The formation energy of crystals that contain gallium and selection of a candidate with the target value

Among 14 crystals that contain gallium, the one with a formation energy of -0.518 eV/atom, within 0.040 eV/atom, was sought. The formation energy was calculated for one candidate at a time at the r2SCAN level with VASP. Earlier calculations provide the volume per atom for every candidate. These values are given below.

| candidate | structure | volume per atom (Å³) |
|---|---|---|
| YAl2Ga3N6 | P-4m2 | 12.0 |
| Sc2GaInN4 | P4mm | 11.4 |
| Ga4InSb5 | Cm | 30.1 |
| Nb12Al2GaSn | Fm-3 | 17.6 |
| ScGaGe | P6_3/mmc | 17.8 |
| Al3Ga2In2P7 | I-4m2 | 21.8 |
| Sc4GaN5 | R-3m | 11.1 |
| AlGaAg2Te4 | I-4 | 30.7 |
| Ta3Nb3GaPt | R-3 | 17.2 |
| GaIn5Sb6 | P3m1 | 34.2 |
| Ga5InSb6 | P3m1 | 29.9 |
| Al2GaAsP2 | Imm2 | 21.2 |
| GaAlAs2 | P1 | 22.8 |
| GaAlN2 | P3m1 | 10.9 |

Earlier results for crystals that contain gallium show that those with a larger volume per atom mostly have a higher formation energy. This trend was used to guide the choice of candidates. For GaAlN2, the first candidate, the formation energy was calculated as -1.177 eV/atom. The result lay below the target. Accordingly, a candidate with a larger volume per atom was selected, namely Al3Ga2In2P7 (21.8 Å³), which gave -0.559 eV/atom. A straight line through the last two results put the target at a volume per atom of about 22.5 Å³. Of the candidates left, GaAlAs2 came nearest, at 22.8 Å³, and gave -0.542 eV/atom. Agreement within the tolerance was thereby obtained, and the search among the crystals was ended after three runs.